To find at which biaxial strain in the (0001) plane the band gap of Ga2TeSe (R3m) comes to 0.32 eV, within 0.04 eV, we ran calculations with HSE06@PBE in GPAW. Before these calculations, the structures were relaxed with PBE+D3(BJ). Only the settings -2, -1, 0 and +1 % can be used for the calculations.

A first run at 0 % gives 0.73 eV.
That is above the target, but one point does not tell which way to go. A run at −1 % gives 0.89 eV.
The value moved away from the target, so the search continues on the other side, at +1 %. It gives 0.30 eV.
That is within the accepted range of the target, so the search finishes here.